Calculations with PET-MAD-S 1.6, performed in UPET 0.3.1, are used to find the biaxial strain in the (100) plane that brings the volume per atom of PbZrO3 (Amm2) to 14.4 Å³ within 0.1 Å³. The settings accessible to the calculations are restricted to -3, -1.5, 0, +1.5 and +3 %.

The initial run is performed at +1.5 % and gives 14.9 Å³. It is known that stretching a crystal usually gives it more volume. With the value so far too high, −1.5 % was therefore calculated next, giving 14.3 Å³.

This is within the tolerance of the target, 14.4 Å³, and the search was ended after two runs. Interpolating between the results, a value of exactly 14.4 Å³ corresponds to a setting of approximately −1.00 %.